Data for crystals of four elements: locating a given Debye temperature

Which of 10 crystals of four elements has a Debye temperature of 501.8 K, within 10.0 K? To answer this, the Debye temperature is calculated for one candidate at a time with SevenNet-l3i5 in SevenNet.

The following table lists the volume per atom of the candidates, drawn from calculations carried out earlier.

| candidate | structure | volume per atom (Å³) |
|---|---|---|
| MnFeNi9Pt | P4mm | 11.361 |
| TiNbV2O8 | Pmmm | 11.054 |
| ScAlSiO | R-3m | 16.049 |
| YMg4NbO8 | I-4 | 14.691 |
| Ca2LaRuO6 | R-3 | 14.408 |
| Gd4Lu3ScO12 | P-1 | 13.629 |
| AlGaIn2O4 | P-3m1 | 12.773 |
| Ta3Nb3AlPt | R3 | 17.640 |
| Sc2GaInN4 | Cmmm | 11.493 |
| CoNiAu2Sn4 | C2/m | 20.147 |

Previous work on crystals of four elements shows that a larger volume per atom usually goes with a lower Debye temperature. Within crystals of four elements, this serves as a guide when choosing which candidate to calculate.

First, MnFeNi9Pt is calculated, giving a Debye temperature of 410.4 K. Since the result falls short of the target, TiNbV2O8 is chosen next for its smaller volume per atom of 11.054 Å³. Its value is 500.4 K. This crystal matches the target within the tolerance and is the one sought.